Here the aim was a volume per atom of 34.607 Å³, within 0.500 Å³, among 14 crystals of space group C2/m. Each candidate was calculated in turn at the r2SCAN level in VASP 6.6.1.

Each candidate's mean atomic mass, known in advance, appears in the table below.

| candidate | mean atomic mass (u) |
|---|---|
| Hf3WO8 | 71 |
| WMoO6 | 47 |
| LaSc6InN8 | 40 |
| TaAlO4 | 45 |
| CoNiRu | 73 |
| Sc2InN3 | 41 |
| YAl5N6 | 26 |
| YCO | 39 |
| Si3Ge2 | 46 |
| W3Mo4 | 134 |
| ZrSi2GeO8 | 29 |
| TiTaC2 | 63 |
| NbWGe4 | 95 |
| SnPb5Te6 | 160 |

Guided by earlier results for crystals of space group C2/m, candidates were chosen on the basis that a higher mean atomic mass mostly goes with a larger volume per atom among them.

With ZrSi2GeO8 as the first candidate, the volume per atom is 9.388 Å³.

Next, SnPb5Te6 was chosen for its higher mean atomic mass of 160 u, since the previous value was too low. It yields 34.496 Å³.

With this result within the tolerance, the crystal meets the target of 34.607 Å³, and no further candidates were examined.